Which of 8 point defects in crystals that contain scandium has a defect formation energy of 4.9 eV, within 0.3 eV? The defect formation energy is calculated with PET-MAD-S 1.6+D3(BJ) in UPET 0.3.1, one candidate at a time. The maximum shift of a host atom of the candidates, from earlier calculations, is as follows.

```
candidate   crystal structure                                                                         defect  max. shift of a host atom (Å)
MgSc2S4                spinel                                                    S vacancy, cell of 27 atoms                           0.41
Y2ScInN4                  R3m                                              In interstitial, cell of 33 atoms                           1.42
LuY2ScO6                   R3                               Sc-on-Y antisite (site 1 of 2), cell of 30 atoms                           0.15
ScAlInN3                 P3m1  Sc-on-Al antisite, −1.5% biaxial strain in the (0001) plane, cell of 24 atoms                           0.09
Y9Sc2InN12               C2/m                               Sc-on-Y antisite (site 2 of 4), cell of 24 atoms                           0.11
Sc3AlGa2N6               C2/m                                                   Ga vacancy, cell of 35 atoms                           0.14
ScCu3Se3                  R-3                                                   Sc vacancy, cell of 27 atoms                           0.12
YSc4N5                   Immm                                      N vacancy (site 2 of 3), cell of 29 atoms                           0.13
```

The choice is guided by earlier results for point defects in crystals that contain scandium, in which a larger maximum shift of a host atom mostly comes with a higher defect formation energy.

First, the Sc vacancy in ScCu3Se3 is calculated. The result is 4.4 eV. The value falls short of the target, which points to a crystal with a larger maximum shift of a host atom. The Sc-on-Y antisite in LuY2ScO6 has 0.15 Å, and its calculation gives 0.2 eV. The result for the Sc-on-Y antisite in LuY2ScO6 moved away from the target, against the rule of thumb, so the maximum shift of a host atom is not all that counts. The search continues. Since the value is too low, we choose the S vacancy in MgSc2S4, whose maximum shift of a host atom is larger, at 0.41 Å. Its result is 4.9 eV. Since this result lies within the tolerance, this crystal is the one sought.